Search among 12 crystals that contain aluminium for a volume per atom of 26.06 Å³, within 0.60 Å³. Each candidate is calculated separately with PBE, using VASP. Known in advance for every candidate: the mean atomic mass.

```
candidate         mean atomic mass (u)
Al2InAs3 (Imm2)                     66
Al4Cu (I-43m)                       34
Al3N4 (R-3m)                        20
Al2As3 (R-3m)                       56
RbAl2 (P4/mmm)                      46
Al4B3P (P1)                         21
Al2Pt (R-3m)                        83
TaAlO4 (Cmmm)                       45
AlIn2Sb3 (P-6m2)                   104
Sr3Al2O (P-3m1)                     55
Al2GaP3 (P4mm)                      36
ScAl (rock salt)                    36
```

In earlier results for crystals that contain aluminium, the mean atomic mass and the volume per atom mostly rise together: a higher mean atomic mass, a larger volume per atom. This trend guides the search among the candidates.

For TaAlO4, the first candidate, the calculated volume per atom is 10.61 Å³. Too low, so a higher mean atomic mass is chosen: Al2Pt, at 83 u. Result: 17.49 Å³. Too low. Next is a crystal with a higher mean atomic mass, namely AlIn2Sb3 (104 u), which gives 26.43 Å³. The result is within the tolerance, so this is the crystal that was looked for.